Target: a basal-plane Drude plasma energy of 9.408 eV within 0.004 eV for Sn (I4_1/amd). Variable: biaxial strain in the (001) plane. Calculations: PBEsol, VASP. Only the settings 0, +0.8, +1.6 and +2.4 % are available for calculation.

At +1.6 %, the first run gives 9.426 eV. The result exceeds the target. To find the direction, a second run is made at +0.8 %, giving 9.417 eV.

The last two runs, joined by a straight line, put the target near 0.00 %. Run at 0 %, the closest available: 9.396 eV. Search ended without a match. Adjacent settings 0 % and +0.8 % bracket 9.408 eV, yet neither is within the tolerance. The nearer result is that of +0.8 %, 9.417 eV. By linear interpolation, the target would be reached at about +0.46 %.